Finding the biaxial strain in the (001) plane that gives NbP (I4_1md) a chosen density

The question is which biaxial strain in the (001) plane brings the density of NbP (I4_1md) to 6.657 g/cm³, within 0.006 g/cm³. Calculations with MACE-MPA-0 in MACE answer it. The set of possible settings is limited to -0.5, 0, +0.5 and +1 %.

First setting: 0 %. Result: 6.617 g/cm³. So far the result is too low. Since stretching a crystal usually lowers its density, the next setting is -0.5 %. It gave 6.655 g/cm³. This is close enough to 6.657 g/cm³. The search is complete.